We ask at which biaxial strain in the (001) plane the density of Lu2CdS4 (spinel) reaches 5.738 g/cm³, within 0.007 g/cm³, and answer with PBE calculations in GPAW. Runs are available at -1.6, -0.8, 0, +0.8 and +1.6 % and at no other setting.

A first calculation at 0 % gives 5.707 g/cm³. With the value too low, the study turns to the side that the physics favours, because stretching a crystal usually lowers its density. It runs −0.8 % and obtains 5.743 g/cm³. This falls inside the tolerance, and no further run is needed. An interpolation between the runs places exactly 5.738 g/cm³ at about −0.689 %.